We want the minimum direct gap of ZnTe (zinc blende) to be 2.235 eV, give or take 0.005 eV. The setting we change is the biaxial strain in the (001) plane. Each run is an HSE06@PBE calculation in GPAW. The structures used here come from an earlier relaxation with PBEsol. Keep the available settings in mind. They are -0.8, 0, +0.8 and +1.6 %, and nothing in between.

At +1.6 %, the first run gives 2.068 eV. Since the first setting was at the end of the list and gave a value that is too low, the remaining settings all lie on one side. We take 0 %. The result is 2.234 eV. That falls within the tolerance. We are done after two runs.